Which of 9 crystals that contain phosphorus reaches a band gap of 0.944 eV, to within 0.050 eV? Candidates are calculated in turn with PBE+rVV10L in VASP. All structures were first relaxed with PBEsol and then used for these calculations.

Known values of mean atomic mass for the candidates are as follows.

| candidate | mean atomic mass (u) |
|---|---|
| TaNbP2 (Pc) | 83.95 |
| Ga2In4Sb3P3 (Cm) | 88.08 |
| AlInP2 (F-43m) | 50.94 |
| Li3PO4 (I4/mmm) | 14.47 |
| InP (wurtzite) | 72.90 |
| CaZnNiP2 (I-4m2) | 45.22 |
| WP2 (C2/m) | 81.93 |
| Ga2In4SbAs2P3 (Cm) | 80.27 |
| P2Se5 (Fdd2) | 65.26 |

Among crystals that contain phosphorus, a higher mean atomic mass mostly goes with a smaller band gap, according to earlier results. The search uses this trend to pick the next candidate.

The search opens with TaNbP2, at 0.000 eV. With the result below the target, the search moves to a lower mean atomic mass and takes AlInP2 (50.94 u), which gives 1.233 eV. The last two results, taken along a straight line, suggest a mean atomic mass of roughly 58.68 u. Among the candidates left, P2Se5 with 65.26 u is the closest match and gives 0.463 eV. At this point the search is closed without a result. Its guiding rule and the values obtained so far require mean atomic mass between 50.94 u and 65.26 u. The untried candidates all lie outside this window. The nearest computed value was AlInP2's, at 1.233 eV.